**Tuning the maximum zone-centre phonon frequency without LO shift of ZrN (rock salt) by varying the biaxial strain in the (110) plane**

Using PBEsol in the unnamed code, we searched for the biaxial strain in the (110) plane at which the maximum zone-centre phonon frequency without LO shift of ZrN (rock salt) came to 493.44 cm⁻¹, within 1.00 cm⁻¹. The only settings at which runs could be carried out were 0, +1.5, +3 and +4.5 %.

A first run was made at 0 %. It gave 500.58 cm⁻¹.

With the first result too high at the outermost setting, only one direction was left to search. I then ran +1.5 %, and it gave 493.47 cm⁻¹. This result was close enough to the target of 493.44 cm⁻¹, and the search was stopped after two runs.